**Which pressure gives Sb4P3I3 (Pm) the wanted density**

Aim: find the pressure at which Sb4P3I3 (Pm) has a density of 5.94 g/cm³, within 0.03 g/cm³. Calculations with PBEsol in VASP. Only the following settings are open for runs: 0, 1, 2, 3 and 4 GPa.

At 0 GPa the first run gives 5.53 g/cm³. With the value too low, 1 GPa is taken next, since pressure raises the density. Obtained: 5.76 g/cm³. A linear estimate gives about 1.8 GPa. Run at 2 GPa, nearest possible: 5.93 g/cm³. That meets the target: at 2 GPa, 5.93 g/cm³, after three runs.

Runs, in chronological order:

```
pressure (GPa)  density (g/cm³)
0                          5.53
1                          5.76
2                          5.93
```